Search over pressure for a given volume per atom of ZrVSiGe (Pmm2)

This section determines, by PET-MAD-S 1.6 calculations in UPET 0.3.1, the pressure that brings the volume per atom of ZrVSiGe (Pmm2) to 16.03 Å³ with a tolerance of 0.05 Å³. The available runs are restricted to 0, 2.5, 5, 7.5 and 10 GPa.

A first calculation at 0 GPa returns 16.32 Å³. The value so far is too high. Since pressure lowers the volume per atom, the next setting lies on the side this indicates, and 5 GPa gives 15.73 Å³.

The last two points, joined by a straight line, meet the target at around 2.5 GPa. Taking the nearest available setting, 2.5 GPa, the result is 16.01 Å³. This falls within tolerance, so the search is complete after three runs.